The strain along [0001] under uniaxial stress is varied for AuPdSn2 (P-3m1). The aim is a Fermi velocity of 9.510 ×10⁵ m/s, with a tolerance of 0.030 ×10⁵ m/s. GPAW computes each run with PBEsol. We can run the calculation at -1, 0, +1 and +2 %, and at no other setting.

First run: at 0 %, the value is 9.900 ×10⁵ m/s.

Too high. A single run cannot show the direction. The next run is at -1 %. It yields 9.518 ×10⁵ m/s.

The target of 9.510 ×10⁵ m/s is met within the tolerance. The search stops here.